The task is to find the strain along [0001] under uniaxial stress that brings the maximum zone-centre phonon frequency without LO shift of HfN (NiAs type) to 688.09 cm⁻¹, within 3.00 cm⁻¹. Each run is a calculation with r2SCAN in VASP 6.6.1. Calculations are available only at the following settings: -1.6, -0.8, 0, +0.8 and +1.6 %.

A first calculation at -0.8 % yields 673.87 cm⁻¹. So far the value is too low. To learn which way to go, we calculate at +0.8 % as well. This gives 641.29 cm⁻¹. A straight line through the two latest results suggests about -1.50 %. Since -1.6 % is the nearest setting, we run there. It gives 688.75 cm⁻¹. This is within the tolerance. No further run is needed.